At which pressure does the change in volume per atom of TlPbI2Br (Pmmm) reach -7.25 %, within 0.30 %? Calculations with r2SCAN in VASP are used to answer this. Calculations are available at 0.5, 1, 1.5 and 2 GPa and at no other settings.

We begin at 1 GPa, where the calculation yields -5.12 %.

This is too high. Since a single run does not show in which direction to move, a second run is made at 1.5 GPa. It gives -7.19 %. This lies within the tolerance of the target, and the search ends after two runs.